Finding the share of Ge replaced by Si that gives Ge3N4 (Fd-3m) a chosen mean nearest-neighbour distance

We want to know at which share of Ge replaced by Si the mean nearest-neighbour distance of Ge3N4 (Fd-3m) reaches 1.8129 Å, within 0.0040 Å. We answer this with PBEsol calculations in GPAW. Runs are available at 0, 33.3, 66.7, 83.3 and 100 % and at no other settings.

At 83.3 %, the starting point, the calculation yields 1.8218 Å. This is too high. With a single run we cannot tell which direction to move, so a second run is made at 100 %. It gives 1.8114 Å. With this result inside the tolerance, we stop after two runs.